Using PBEsol in GPAW, we search 13 point defects in crystals that contain sulfur for one with a defect formation energy of 2.538 eV, allowing a deviation of 0.100 eV. Candidates are calculated one at a time.

The outward shift of the neighbours of each candidate is known from earlier calculations and is listed below.

```
candidate   crystal structure                                                                   defect  mean outward shift of neighbours (Å)
In2SeS                      –                                       S vacancy, sheet, cell of 35 atoms                                  −0.3
Al2CuS4                     –                        S vacancy (next to 3 Cu), sheet, cell of 27 atoms                                   0.6
Ge3TeSeS                 P3m1                                       Ge-on-S antisite, cell of 24 atoms                                   0.0
ZnS                  P4_2/mnm                                             Zn vacancy, cell of 31 atoms                                  −0.1
SbAsTe2S                    –                                S-on-As antisite, sheet, cell of 35 atoms                                   0.1
Zn3CdS4                  P3m1                        Cd-on-Zn antisite (site 1 of 3), cell of 32 atoms                                   0.1
AlGa5Se3S3                  –  Se-on-Ga antisite (next to 1 Al, 2 S and 1 Se), sheet, cell of 36 atoms                                   0.2
Sn3Se4S2                    –        Se-on-Sn antisite (next to 4 S and 2 Se), sheet, cell of 27 atoms                                   0.0
Sn4Se3S5                   Cm                               Se vacancy (site 2 of 3), cell of 23 atoms                                   0.0
LiTa2S4                     –                         S vacancy (6-fold site), sheet, cell of 27 atoms                                   0.0
RuS2                     Pa-3                                             Ru vacancy, cell of 23 atoms                                   0.0
VS2                         –                                       V vacancy, sheet, cell of 35 atoms                                   0.0
Cd2SeS                    R3m                      Cd vacancy (next to 1 S and 3 Se), cell of 27 atoms                                  −0.3
```

We can narrow the search with a trend seen in earlier results for point defects in crystals that contain sulfur: those with a larger outward shift of the neighbours mostly have a lower defect formation energy. We begin with the Se-on-Ga antisite in AlGa5Se3S3. Its defect formation energy comes out as 2.028 eV. The value falls short of the target, so we go to a smaller outward shift of the neighbours. For the S-on-As antisite in SbAsTe2S (outward shift of the neighbours 0.1 Å), the result is 0.892 eV. Against the rule of thumb, the S-on-As antisite in SbAsTe2S took us further from the target. The outward shift of the neighbours is clearly not the only factor, so the search continues. Since the result is below the target, we look for a smaller outward shift of the neighbours. The Zn vacancy in ZnS, at −0.1 Å, gives 2.507 eV. This result meets the tolerance, so this crystal is the one we wanted.